Among 9 crystals that contain germanium, one with a minimum direct gap of 1.35 eV, to within 0.10 eV, is sought. Each candidate is calculated in turn with PBE0@PBE in GPAW. The crystal structures were relaxed beforehand with PBE.

The table lists the known mean atomic mass of every candidate.

| candidate | structure | mean atomic mass (u) |
|---|---|---|
| GeO2 | P6_222 | 34.9 |
| ZrSiGe2O8 | Pmmm | 32.7 |
| Si3Ge3N8 | P-6 | 29.6 |
| SiGe5 | Imm2 | 65.2 |
| Si11Ge | Cm | 31.8 |
| SiGe | C2/c | 50.4 |
| Ge3SnO8 | Cmmm | 38.7 |
| MgZnGe2O4 | Pm | 37.4 |
| HfSi4GeN8 | I-4 | 34.0 |

The choice among crystals that contain germanium is guided by earlier results. Within crystals that contain germanium, a higher mean atomic mass mostly comes with a smaller minimum direct gap.

1. The first candidate is GeO2, with a minimum direct gap of 5.70 eV.
2. Since the value is above the target, SiGe5 is chosen for its higher mean atomic mass of 65.2 u. Its result is 1.30 eV.

This crystal meets the target of 1.35 eV, so the search stops here.